**Tuning the mean nearest-neighbour distance of Co (fcc) by share of Co replaced by Ru**

Target: a mean nearest-neighbour distance of 2.58 Å for Co (fcc), with a tolerance of 0.01 Å. The setting to vary is the share of Co replaced by Ru, and the calculations use PET-OMat-S in UPET 0.3.1. We can only run the calculations at 0, 25, 50, 75 and 100 %.

The first run, at 25 %, gives 2.54 Å. Too low so far. To learn which way to move, we add a run at 50 %, which gives 2.58 Å. The result matches the target within the tolerance, so we stop here.